## A crystal with a given minimum direct gap among crystals that contain selenium

Among 10 crystals that contain selenium, we look for one with a minimum direct gap of 2.73 eV, to within 0.07 eV. Candidates are calculated one after another with HSE06@PBE in GPAW 26.7.0. All calculations start from structures that had been relaxed with PBE. For all candidates, the mean atomic mass is known in advance:

```
candidate        mean atomic mass (u)
ZnCdTeSe (Pm)                      96
Na2ZnSe2 (Ibam)                    54
Mg2SeS (Pmn2_1)                    40
SnSeS (Imma)                       77
TlAgSe (Pnma)                     130
Mg3Se2S (P-6m2)                    44
Pb6Te3Se2S (C2)                   151
Cd4TeSe2S (Cm)                     96
Ga2In2SeS3 (Pm)                    68
ZnCdSeS (Pmm2)                     72
```

Earlier results hold a useful trend for crystals that contain selenium. Their minimum direct gaps mostly fall as their mean atomic masses rise, so a higher mean atomic mass points to a smaller minimum direct gap, and this guides the choice.

For the first candidate, Pb6Te3Se2S, the result is 0.91 eV. The value falls short of the target. A crystal with a lower mean atomic mass is next, SnSeS with 77 u, and it gives 1.06 eV. Below the target: the next choice is Mg2SeS, with a lower mean atomic mass of 40 u, giving 3.58 eV. From a straight line through the two latest results, the target lies at a mean atomic mass of roughly 52 u. We take Na2ZnSe2, with 54 u, and obtain 2.67 eV. This crystal is the one sought, and the search ends.